To find the biaxial strain in the (0001) plane that gives W2MoS6 (P3m1) a minimum direct gap of 1.902 eV within 0.040 eV, I ran LDA calculations in GPAW. We can only run the calculations at -3, -1.5, 0 and +1.5 %.

At -1.5 %, the first run gives 1.823 eV. That is too low, and one run does not show which way to go, so the second run is at +1.5 %. It gives 1.451 eV.

The last step went the wrong way, so the next run is at -3 %, on the other side. It gives 2.031 eV. The search ends without a setting inside the tolerance. -3 % and -1.5 % are neighbours, and 1.902 eV falls between their results, yet both miss it. -1.5 % comes closest with 1.823 eV. Interpolating linearly between the two gives about -2.1 % for 1.902 eV.

Here are the runs, in the order in which they were made:

```json
[
  {"strain (%)": -1.5, "minimum direct gap (eV)": 1.823},
  {"strain (%)": 1.5, "minimum direct gap (eV)": 1.451},
  {"strain (%)": -3, "minimum direct gap (eV)": 2.031}
]
```